For Ti3Nb3Al2C4 (P3m1), the strain along [11-20] under uniaxial stress giving a transverse strain of 0.22 % within 0.05 % is sought by calculation (PBEsol, Quantum ESPRESSO). Settings that can be run are limited to -2, -1, +1 and +2 %.

Run 1, at -2 %, gives 0.47 %. The value is too high. A crystal that is stretched in one direction usually shrinks across it, so the search moves to +1 %, which gives -0.24 %. Straight-line estimate: -0.9 %. Next run at the nearest available setting, -1 %. Result 0.24 %. That meets the target 0.22 % within tolerance. Search stopped after three runs.